We want the biaxial strain in the (001) plane at which Ba2TiSnO6 (P4/mmm) has a band gap of 1.786 eV, with a tolerance of 0.009 eV. Each run is a PBE calculation in GPAW. Runs can be done at -1, -0.5, 0, +0.5 and +1 %, and at no other setting.

At −0.5 %, the first run gives 1.744 eV.

Too low. A single run does not say which way to change the setting, so the next run is at −1 %. It gives 1.788 eV.

The target is reached at −1 %, where the result is 1.788 eV. This required two runs.

If we interpolate between the runs, the setting for exactly 1.786 eV is about −0.977 %.